## Finding the biaxial strain in the (0001) plane that gives YAlN2 (P3m1) a chosen density

At which biaxial strain in the (0001) plane does the density of YAlN2 (P3m1) come to 4.244 g/cm³, within 0.008 g/cm³? We answer this with PBEsol calculations in Quantum ESPRESSO 7.5. The search is limited to the settings -2, -1, 0, +1 and +2 %.

The first run is at +2 %. It gives 4.172 g/cm³. The value so far is too low. We know that stretching a crystal usually lowers its density. The next setting is therefore +1 %. It gives 4.203 g/cm³. A linear estimate puts the target at about -0.3 %. The closest setting we can use is 0 %. This yields 4.239 g/cm³. This matches the target of 4.244 g/cm³ within the tolerance. The search ends after three runs.